## Identifying a crystal with a given substitution energy among antimony-doped crystals

To determine which of 9 antimony-doped crystals has a substitution energy of 1.25 eV (tolerance 0.20 eV), successive PBE calculations were performed in VASP 6.6.1, one candidate at a time.

Earlier calculations provide the change in volume per atom of each candidate. These are collected in the following table.

```
candidate   crystal structure                      defect  change in volume (%)
Mg2SnPCl3              P4/mmm  Sb-doped, cell of 28 atoms                 -0.51
Sc3GaN4                    Pm  Sb-doped, cell of 32 atoms                  9.91
Si4GeSn3                P-43m  Sb-doped, cell of 32 atoms                  2.05
ZrTiNi2O6                  R3  Sb-doped, cell of 40 atoms                  3.93
GaPt6Sn                P4/mmm  Sb-doped, cell of 32 atoms                  0.34
Si3GePb3C5               P3m1  Sb-doped, cell of 36 atoms                 -0.83
Mg5ZnO6                  P2/m  Sb-doped, cell of 48 atoms                  4.20
AgSnSe2                  R-3m  Sb-doped, cell of 28 atoms                  0.27
Pt4Si3Ge                   Pm  Sb-doped, cell of 32 atoms                  2.54
```

For antimony-doped crystals, previous calculations indicate that those with a larger change in volume per atom mostly also have a higher substitution energy, and the next candidate was chosen on this basis.

The initial candidate was Sb-doped AgSnSe2, whose substitution energy came out at 0.40 eV. Since the value was too low, Sb-doped Si4GeSn3 was calculated next, its change in volume per atom of 2.05 % being larger. The result was 0.78 eV. A straight line through the last two results places the target at a change in volume per atom of about 4.25 %. Of the remaining candidates, Sb-doped Mg5ZnO6 (4.20 %) comes closest, and it gave 4.97 eV. A linear estimate based on the two latest results puts the target near a change in volume per atom of 2.29 %. The nearest remaining candidate is Sb-doped Pt4Si3Ge, with 2.54 %, which yielded 1.16 eV. This crystal thus satisfies the target of 1.25 eV and concludes the search.